Using VASP with PBEsol, we change the share of B replaced by Si for BN (sheet) until its gap between filled and empty levels lies within 0.20 eV of 0.77 eV. The available settings are 0, 6.25, 11.11 and 25 %, and no others.

A first calculation at 6.25 % yields 1.53 eV. Too high. With a single point the direction is unknown, so we try 11.11 %, which gives 1.46 eV.

Right direction, too small a step. The next run is further on, at 25 %, and gives 0.75 eV. That meets the target 0.77 eV within the tolerance. Search complete after three runs.